**Matching a target band gap within crystals that contain silicon**

The search looks among 13 crystals that contain silicon for one with a band gap of 3.924 eV, to within 0.200 eV. Candidates are calculated one after the other with RPBE in VASP. The calculations start from structures that had already been relaxed with PBEsol.

Below, each candidate is listed with its mean atomic mass, which is known beforehand.

```json
[
  {"candidate": "SiO2", "structure": "Pccn", "mean atomic mass (u)": 20},
  {"candidate": "HfSiGeSnO8", "structure": "Imm2", "mean atomic mass (u)": 44},
  {"candidate": "Ga4SiSn3", "structure": "I-42m", "mean atomic mass (u)": 83},
  {"candidate": "Si3Ge8Sn6C3", "structure": "Pm", "mean atomic mass (u)": 71},
  {"candidate": "WSiO5", "structure": "Pm", "mean atomic mass (u)": 42},
  {"candidate": "ZrSiO4", "structure": "C2", "mean atomic mass (u)": 31},
  {"candidate": "MgSiN2", "structure": "Pna2_1", "mean atomic mass (u)": 20},
  {"candidate": "RuSi", "structure": "P2_13", "mean atomic mass (u)": 65},
  {"candidate": "Ti2SiC", "structure": "Pmc2_1", "mean atomic mass (u)": 34},
  {"candidate": "Si4GeC3", "structure": "P-43m", "mean atomic mass (u)": 28},
  {"candidate": "SiGe", "structure": "Cm", "mean atomic mass (u)": 50},
  {"candidate": "Co7PtSiGe7", "structure": "Cm", "mean atomic mass (u)": 72},
  {"candidate": "Si2GeC", "structure": "P-4m2", "mean atomic mass (u)": 35}
]
```

Among crystals that contain silicon, a higher mean atomic mass has mostly gone with a smaller band gap in earlier results, and the search uses this as a guide.

The search starts with SiGe, whose band gap comes out as 0.185 eV.

The result is below the target. The next candidate, SiO2, has a lower mean atomic mass of 20 u and gives 5.856 eV.

On a straight line through the two latest results, the target corresponds to a mean atomic mass near 30 u. Next is ZrSiO4, the closest of those left at 31 u. It gives 4.051 eV.

That matches the target of 3.924 eV, and the search stops with this crystal.